Here's a search through 12 crystals that contain sodium for a band gap of 3.3 eV (tolerance 0.3 eV). Each band gap is an LDA (VWN) calculation in FLEUR, done one candidate at a time. For the geometries, I used structures that had already been relaxed with PBEsol, a different method.

Here are the candidates with their known mean atomic mass:

| candidate | mean atomic mass (u) |
|---|---|
| NaTaN2 (R-3m) | 57.99 |
| NaLi2F3 (P2_1/m) | 15.64 |
| NaLi2F3 (P-3m1) | 15.64 |
| NaSn3 (Cu3Au type) | 94.78 |
| K2Na2AsCl (Pmn2_1) | 39.09 |
| NaBiS2 (I4_1/amd) | 74.02 |
| NaH (rock salt) | 12.00 |
| Na2Be2SbAs (P-6m2) | 43.45 |
| NaMgAs (P4/nmm) | 40.74 |
| Na2S (antifluorite) | 26.01 |
| NaCrO2 (R-3m) | 26.75 |
| NaTl2RhF6 (Fm-3m) | 64.86 |

What helps here is that, in earlier results for crystals that contain sodium, a higher mean atomic mass has mostly come with a smaller band gap. So the mean atomic mass can guide which one to check. The first candidate is NaSn3, and its band gap comes out at 0.0 eV. That's below the target. Next is NaTl2RhF6, whose mean atomic mass is lower at 64.86 u, and it gives 1.6 eV. Going by a straight line through the last two results, the target sits at roughly 33.07 u in mean atomic mass. Next is K2Na2AsCl (39.09 u), the closest match left, at 0.0 eV. K2Na2AsCl went in the opposite direction to what the mean atomic mass suggested, so the mean atomic mass is only a rough guide. Since the result is below the target, I picked a crystal with a lower mean atomic mass, NaH with 12.00 u, and got 3.5 eV. This one meets the target of 3.3 eV, so the search ends here after four runs.